**Finding the biaxial strain in the (001) plane for a set density in CoNi4Si10 (I4/m)**

The task is to find the biaxial strain in the (001) plane that brings the density of CoNi4Si10 (I4/m) to 4.71 g/cm³, within 0.01 g/cm³. Each run uses MACE-MPA-0 in MACE. Runs are possible at -2, -1, 0, +1 and +2 % only.

At 0 %, the first calculation gives 4.78 g/cm³.

So far the result is too high, and stretching a crystal usually lowers its density. The next run therefore uses +2 % and yields 4.71 g/cm³. With this result inside the tolerance, the search concludes after two runs.